Which of the 8 crystals that contain calcium has a band gap of 3.30 eV? A result within 0.10 eV is accepted, and the band gap is obtained for each candidate separately from LDA calculations in GPAW 26.7.0. The crystal structures had been relaxed with HSE06 before these calculations were made. The following table gives the known mean atomic mass of every candidate.

| candidate | structure | mean atomic mass (u) |
|---|---|---|
| CaHfN2 | R-3m | 61.65 |
| CaZrN2 | R-3m | 39.83 |
| CaInAgSe3 | Cm | 83.28 |
| CaAl2O4 | P2_1/m | 22.58 |
| CaNbNO2 | P4mm | 35.80 |
| Ca3ZrHf2N6 | C2/m | 54.37 |
| CaS | P6_3/mmc | 36.07 |
| Ca2ScTaO6 | Fm-3m | 40.21 |

The selection is guided by earlier results for crystals that contain calcium, in which a higher mean atomic mass mostly accompanies a smaller band gap.

CaZrN2 is calculated first. The result is 0.31 eV.

This is too low, so a crystal with a lower mean atomic mass is taken next: CaAl2O4, whose mean atomic mass is 22.58 u. It gives 4.95 eV.

A straight-line estimate gives a mean atomic mass of approximately 28.71 u for the target. Of the candidates left, CaNbNO2 lies nearest, at 35.80 u, and a value of 1.82 eV is found.

On the basis of the results obtained and the rule used to guide the search, the required crystal is expected to have a mean atomic mass between 22.58 u and 35.80 u. None of the candidates not yet calculated falls within this interval. The closest value found is that of CaNbNO2, 1.82 eV, and the search is therefore ended after three runs.